At what share of Cu replaced by Ag does the volume per atom of CuPSe (Pnma) come to 21.5 Å³, within 0.2 Å³? This is settled by calculations with r2SCAN in VASP. Runs could be performed at 0, 25, 50, 75 and 100 % and at no other settings.

Starting at 100 %, the result is 22.7 Å³. The first run, at the extreme end of the available settings, gives a value above the target, so only the settings on one side remain. The next is 75 %, which gives 21.8 Å³. The last step went the right way but not far enough, so the next run is at 50 %. It gives 21.0 Å³. The target of 21.5 Å³ lies between the results for the neighbouring settings 50 % and 75 %, yet neither comes within the tolerance. The closer is 75 %, with 21.8 Å³, and a straight line between the two results reaches the target at about 66 %.